Goal: a density of 6.84 g/cm³ for Zr2HfNbO8 (Pmm2), within 0.02 g/cm³, by choosing the biaxial strain in the (001) plane. Method: PET-OMat-S, run in UPET. Only the settings 0, +1.2, +2.4 and +3.6 % are open to us.

The first run, at 0 %, gives 7.11 g/cm³. At this point the value is too high. A known fact helps here: stretching a crystal usually lowers its density. It points the search toward +1.2 %. The value for +1.2 % is 6.98 g/cm³. Fitting a straight line to the last two runs gives about +2.5 %. So the next run is at +2.4 %. It gives 6.85 g/cm³. That result is close enough to the target of 6.84 g/cm³. The search stops here.